Matching a target maximum zone-centre phonon frequency without LO shift within a set of crystals of three elements

The question is which of 14 crystals of three elements has a maximum zone-centre phonon frequency without LO shift of 451.2 cm⁻¹, within 20.0 cm⁻¹. The maximum zone-centre phonon frequency without LO shift is calculated for one candidate at a time with r2SCAN in the unnamed plane-wave code.

From earlier calculations, the volume per atom of each candidate is already known:

| candidate | volume per atom (Å³) |
|---|---|
| Ti3GeC2 (P6_3/mmc) | 12.27 |
| Rb2SnO2 (P2_12_12_1) | 24.43 |
| LaLuS3 (Pnma) | 24.36 |
| GaAl3N4 (Pm) | 10.65 |
| RuSiGe (P4/nmm) | 15.14 |
| Cu2AgIr (I-4m2) | 13.66 |
| SrHfO3 (I4/mcm) | 13.68 |
| Ti2N2O (I4/mmm) | 14.08 |
| GaIn2P3 (Imm2) | 23.80 |
| AlWS4 (Cmmm) | 19.04 |
| B2PN (P-4m2) | 8.71 |
| Cd4Te3Se (Pm) | 33.59 |
| LaIr3Ge2 (P6/mmm) | 17.70 |
| Ta3WC2 (P3m1) | 13.44 |

Among crystals of three elements, the earlier results show a trend: a larger volume per atom mostly comes with a lower maximum zone-centre phonon frequency without LO shift. This tells us where to look.

First up is LaIr3Ge2, and its maximum zone-centre phonon frequency without LO shift is 267.5 cm⁻¹. The value is below the target. A crystal with a smaller volume per atom is needed, so I took Ti3GeC2 (volume per atom of 12.27 Å³), and it gives 675.9 cm⁻¹. From a straight line through the two most recent results, the target should sit at a volume per atom of about 15.26 Å³. The best match left is RuSiGe at 15.14 Å³, giving 453.1 cm⁻¹. So this is the one, and the search ends after three runs.